Target: a maximum zone-centre phonon frequency without LO shift of 620.87 cm⁻¹, with a tolerance of 10.00 cm⁻¹, from a pool of 14 crystals of space group P-42m. We calculate candidates one by one with SevenNet-0 in SevenNet.

Here is the bulk modulus of each candidate, as found in earlier calculations.

| candidate | bulk modulus (GPa) |
|---|---|
| Si5GeSn2 | 65.3 |
| Ga4SbAsP2 | 60.8 |
| ZrHf2NbO8 | 167.9 |
| Al4SbAsP2 | 74.8 |
| LiAgO | 49.3 |
| YGa2InN4 | 123.9 |
| YAl2InN4 | 145.9 |
| Si5Sn2Pb | 57.0 |
| In4SbAsP2 | 44.3 |
| MgZn2CuO4 | 127.3 |
| ScAl2InN4 | 167.3 |
| CaZn6CdS8 | 62.8 |
| MgZn2CdO4 | 116.0 |
| Si5Sn2C | 74.9 |

For crystals of space group P-42m, earlier results point to a pattern: when the bulk modulus is higher, the maximum zone-centre phonon frequency without LO shift is mostly higher as well. We choose candidates with that in mind.

First up is MgZn2CdO4, which gives 493.00 cm⁻¹. Below the target, so a higher bulk modulus is next: YAl2InN4 with 145.9 GPa. Result: 622.67 cm⁻¹. That matches the target 620.87 cm⁻¹ within the tolerance, so this is the crystal we wanted.